Which of 13 crystals that contain bismuth has an effective hole mass of 2.524 mₑ, within 0.100 mₑ? The effective hole mass is calculated with PBE in GPAW, one candidate at a time.

For every candidate, the band gap is already available from previous calculations and is listed below.

```
candidate	structure	band gap (eV)
K8Ag2Au2Bi3Sb	Cm	0.95
CaMg2Bi2	P-3m1	0.51
Sc2AlBiO6	R3	2.57
Cs3KAg2BiSb	Pm	0.91
Ba2NaLiBi2	P-62m	0.43
LiBiTe2	R3m	0.72
TaBiSe4	I4_1/a	0.46
ScBiSeO2	I4mm	1.23
NaBiTe2	P3m1	1.01
BiSbSe3	Pmc2_1	0.76
Na2Bi2TeS3	Cm	1.10
LaFe2BiO6	R3	0.87
KTi2BiO6	Amm2	2.56
```

The band gap serves as a guide here, since earlier results for crystals that contain bismuth show that a larger band gap mostly comes with a larger effective hole mass.

We start with ScBiSeO2 and obtain 0.471 mₑ. Since that is too low, KTi2BiO6, with a larger band gap of 2.56 eV, is next. Result: 1.596 mₑ. Below the target. Next is Sc2AlBiO6, whose band gap is larger at 2.57 eV, with a result of 3.163 mₑ. Outcome after three runs: no hit. The expected range for the band gap is 2.56 eV to 2.57 eV, and no candidate left untried lies in it. The value for Sc2AlBiO6 came closest, at 3.163 mₑ.